# Finding the strain along [001] under uniaxial stress that gives TiNiSi2 (P4/mmm) the wanted Fermi velocity

Using PBEsol in VASP, we look for the strain along [001] under uniaxial stress at which the Fermi velocity of TiNiSi2 (P4/mmm) equals 4.129 ×10⁵ m/s to within 0.008 ×10⁵ m/s. Keep in mind that calculations are available only at 0, +1, +2 and +3 %, so the answer has to be one of these settings.

The first run, at 0 %, gives 4.238 ×10⁵ m/s. Result of the first run, at an extreme setting: too high. Settings on one side are therefore excluded, and +1 % is run next. It gives 4.179 ×10⁵ m/s. Drawing a straight line through the last two results, we expect the target at about +1.8 %. The nearest setting we can use is +2 %, and it gives 4.124 ×10⁵ m/s. That is close enough to the target of 4.129 ×10⁵ m/s, and the search ends after three runs.